The task is to find the pressure at which K (bcc) has a bulk modulus of 16 GPa, to within 1 GPa. Calculations with PBEsol, run in VASP, are used for this. Calculations are available only at the following settings: 0, 2, 4 and 6 GPa.

A first calculation at 0 GPa gives 4 GPa. Since the first run sat at the end of the available range and fell short of the target, the remaining candidates all lie on one side. 2 GPa is taken next and yields 10 GPa. A linear estimate gives about 4.0 GPa. The next run uses the nearest available setting, 4 GPa, and yields 16 GPa. This agrees with the target of 16 GPa to within the tolerance, which ends the search after three runs.